Change in volume per atom as the selection criterion among point defects in crystals that contain arsenic

Among 11 point defects in crystals that contain arsenic, one with a change in volume per atom of 0.96 %, within 0.09 %, was sought. Candidates were calculated one after another with LDA in SIESTA.

Each candidate's distance to the site's neighbours, as obtained in earlier calculations, is given in the following table.

```
candidate      crystal structure                                                             defect  mean distance to neighbours (Å)
Ga4As3P                    P-43m                                         Si-doped, cell of 32 atoms                            2.370
CdAs2                     I4_122                                         Au-doped, cell of 24 atoms                            2.580
Al3InAs4                   P-43m                                          S-doped, cell of 32 atoms                            2.495
Na2MgZnAs2                 P-4m2  Al-doped, −2% biaxial strain in the (001) plane, cell of 24 atoms                            2.772
SrAgAs                  P6_3/mmc                                                           12.5% Cd                            2.619
Al5GaAs2P4                  P3m1                                                             20% Zn                            2.410
Ga5As4P                      R3m                                                             25% Bi                            2.634
AlIn2SbAs2                  P3m1                                         Hg-doped, cell of 24 atoms                            2.710
Al2GaInSb2As2                 Pm                     25% S, +1.2% biaxial strain in the (001) plane                            2.599
GaTlAsP                     Pmm2                    25% C, −0.75% biaxial strain in the (001) plane                            2.169
AlNi2As                   Pmn2_1                    25% Zn, −0.8% biaxial strain in the (001) plane                            2.524
```

The choice of candidates followed a trend seen in earlier results for point defects in crystals that contain arsenic: where the distance to the site's neighbours was larger, the change in volume per atom was mostly larger as well.

The first candidate was SrAgAs with 12.5% Cd, with a calculated change in volume per atom of 0.69 %. Below target, so the search moved to a larger distance to the site's neighbours: Hg-doped AlIn2SbAs2 (2.710 Å) gave 0.99 %. It matched 0.96 % within the tolerance, which identified it as the crystal looked for. The search took two runs.